This search targets a lattice parameter c of 19.3099 Å (within 0.0200 Å) for AlHgO2 (R-3m), varying the pressure. All runs use PBEsol in VASP. Runs can be performed at 0, 2, 4 and 8 GPa, but not at any intermediate setting.

We start at 4 GPa, which gives 19.0350 Å. The value we have is too low, and pressure usually shortens the lattice parameters. This places the next run at 2 GPa, which returns 19.1574 Å. Fitting a straight line to the last two runs gives about -0.5 GPa. Running at 0 GPa, the nearest setting, yields 19.2964 Å. The result falls within the tolerance, and no further runs are needed.